Using VASP 6.6.1 with PBEsol, we search for the strain along [110] under uniaxial stress that brings the mean nearest-neighbour distance of InP (zinc blende) to 2.5348 Å within 0.0009 Å. No setting other than -2.25, -1.5, -0.75 and 0 % can be sampled.

We start at 0 % and obtain 2.5457 Å. -0.75 % is chosen next because the value is too high and stretching a crystal usually moves its atoms apart. This run gives 2.5409 Å. Drawing a straight line through the last two results points to about -1.70 %. The run at -1.5 %, closest to this, gives 2.5364 Å. The last step went in the right direction but not far enough, so -2.25 % is next. It gives 2.5321 Å. No available setting meets the tolerance. The target 2.5348 Å falls between the results for -2.25 % and -1.5 %, of which -1.5 % comes closest at 2.5364 Å, and a straight line between them reaches the target near -1.78 %.